This search covers 11 crystals that contain arsenic. The target effective hole mass is 0.90 mₑ, within 0.08 mₑ. Candidates are calculated one after the other with PBE in VASP. Known values of minimum direct gap from earlier calculations are given in the table for each candidate.

```
candidate       structure  minimum direct gap (eV)
Au2AsPO8               C2                      1.7
Al2GaIn2As5            Cm                      0.4
Na3VAs2Cl2           Fmm2                      0.5
KAsO2                R-3m                      1.7
Al4Ga3As6P             Cm                      1.2
LiZnAs       half-Heusler                      0.5
Ga5InAs3P3           P3m1                      0.5
Al4As3F3               Cm                      1.9
Al2Ga3InAs6            C2                      0.5
Ga6AsP5              P3m1                      0.9
Al4Ga4As3P5            Cm                      1.3
```

Among crystals that contain arsenic, a larger minimum direct gap mostly goes with a larger effective hole mass, according to earlier results. We use this to choose the next candidate.

The search starts with Au2AsPO8. Result: 2.47 mₑ. This is too high. The next choice is Na3VAs2Cl2, whose minimum direct gap is smaller, at 0.5 eV. It gives 0.91 mₑ. The result is within the tolerance. This crystal is the answer. The search took two runs.